Candidates are 16 crystals of space group P4_2nm. Want formation energy at -2.052 eV/atom, within 0.040 eV/atom. PBE+U in VASP 6.6.1, one at a time.

Mean atomic mass for all candidates, known beforehand:

| candidate | mean atomic mass (u) |
|---|---|
| LiZnCoF6 | 27.2 |
| VCoBiO6 | 46.1 |
| VFeSbO6 | 36.1 |
| MnCrSbO6 | 36.1 |
| ZnCoNiF6 | 33.0 |
| MnNiCuF6 | 32.4 |
| LiCoPdF6 | 31.8 |
| NaVNiF6 | 27.4 |
| LiScCoF6 | 25.0 |
| CrMoBiO6 | 50.3 |
| TaV2O6 | 42.1 |
| VFeRuO6 | 33.8 |
| InFeF6 | 35.6 |
| LiCrCuF6 | 26.3 |
| VCrFeO6 | 28.3 |
| MnFeSbO6 | 36.5 |

Earlier results on crystals of space group P4_2nm: mean atomic mass and formation energy mostly rise together. A higher mean atomic mass usually means a higher formation energy. This guides which candidate to try.

1. First candidate: MnNiCuF6. Formation energy: -2.361 eV/atom.
2. Under target, so higher mean atomic mass next. Candidate MnFeSbO6, mean atomic mass 36.5 u. Result: -1.817 eV/atom.
3. Linear estimate for mean atomic mass: 34.7 u. InFeF6 is closest among those left, with 35.6 u. Value -2.724 eV/atom.
4. Too low a result points to a higher mean atomic mass, and VFeSbO6, at 36.1 u, is calculated next, yielding -2.061 eV/atom.

The crystal we looked for is found. The search ends.